# Screening crystals of space group Fmmm for a chosen minimum optical phonon frequency

The task is to find which of 11 crystals of space group Fmmm has a minimum optical phonon frequency of 67.7 cm⁻¹, within 4.0 cm⁻¹. The minimum optical phonon frequency is calculated for one candidate at a time, with PET-OMAD-S in UPET 0.3.1.

Each candidate appears below with its known mean atomic mass.

| candidate | mean atomic mass (u) |
|---|---|
| ReMo2 | 126.04 |
| TaW2Si6 | 79.68 |
| Ti2W5 | 144.99 |
| TaMo2 | 124.28 |
| Ta2Mo | 152.62 |
| TiMoSi | 57.30 |
| TaNbSi | 100.65 |
| NbW2Si6 | 69.90 |
| VW2Si6 | 65.24 |
| GeSn | 95.67 |
| W2Mo3 | 131.11 |

Within crystals of space group Fmmm, the minimum optical phonon frequency is mostly lower where the mean atomic mass is higher. This rule from earlier results directs the search.

Candidate 1 is TaW2Si6, with a minimum optical phonon frequency of 134.4 cm⁻¹. The result is too high. So the search turns to a higher mean atomic mass. The choice is Ti2W5, at 144.99 u. Its result is 36.9 cm⁻¹. The straight line through the last two results points to a mean atomic mass of about 124.36 u. The next candidate is TaMo2, at 124.28 u. Its value is 125.8 cm⁻¹. By a straight line through the last two points, the target lies near a mean atomic mass of 137.81 u. Of the candidates left, W2Mo3 is closest, with 131.11 u. It yields 84.9 cm⁻¹. The mean atomic mass of the wanted crystal is expected between 131.11 u and 144.99 u. This follows from the results so far and the rule used in the search. No untried candidate falls between these values. The search closes after four runs. The nearest result is that of W2Mo3, at 84.9 cm⁻¹.